### Selecting a crystal from crystals of the CsCl type by its density

The question in this part is which of 10 crystals of the CsCl type has a density of 8.1 g/cm³, within 0.3 g/cm³, where the density is calculated for one candidate at a time with WC in Quantum ESPRESSO.

Since the mean atomic mass is already available for every candidate, it is given in the following table.

```
candidate	mean atomic mass (u)
AlCo	43
MnNi	57
ZnCu	64
InRh	109
TiPt	121
FeMo	76
MnPt	125
ZnAg	87
ZnAu	131
AlNi	43
```

The choice of candidates was guided by earlier results for crystals of the CsCl type, which show that those with a higher mean atomic mass mostly have a higher density as well. I started with TiPt, and its density comes out as 13.0 g/cm³. The value is above the target, so the search moves to a candidate with a lower mean atomic mass. This is ZnCu, whose mean atomic mass is 64 u, and it gives 8.7 g/cm³. The last two results give a straight line that reaches the target at a mean atomic mass of roughly 56 u, and MnNi, whose mean atomic mass of 57 u is nearest among those left, gives 8.0 g/cm³. This meets the target: MnNi gives 8.0 g/cm³, after three runs in total.